# Adjusting the biaxial strain in the (0001) plane to set the minimum direct gap of CsGeCl3 (R3m)

We sought the biaxial strain in the (0001) plane at which CsGeCl3 (R3m) had a minimum direct gap of 2.01 eV, within 0.01 eV, and answered the question with PBE in FLEUR. Only the settings -1.5, -0.75, 0, +0.75 and +1.5 % were open to calculation.

A first run was made at +0.75 %. It gave 2.15 eV.

The value was too high. Since one run alone did not indicate the direction, a second one followed at +1.5 %, giving 2.21 eV.

By a linear estimate through the last two points, the target lay at about -1.00 %. At -0.75 %, the nearest setting that could be used, the result was 2.04 eV.

The value had moved the right way but not far enough. The next run was made further along, at -1.5 %, and gave 2.00 eV.

The result was therefore close enough to the target of 2.01 eV, and no further runs were made.